Zr2Al2O7 (C2/m): finding the right pressure for a target mean nearest-neighbour distance

Task: tune the pressure until Zr2Al2O7 (C2/m) has a mean nearest-neighbour distance of 1.8122 Å, within 0.0005 Å. All runs are PET-OMat-S+D3(BJ) in UPET. The available settings are limited to 0, 4, 8 and 12 GPa, and the answer must be sought among these.

At 8 GPa the first run comes out at 1.8080 Å. With the value too low and knowing that pressure usually brings the atoms closer together, we step over to 4 GPa. That run gives 1.8119 Å. Close enough to 1.8122 Å, so we're done.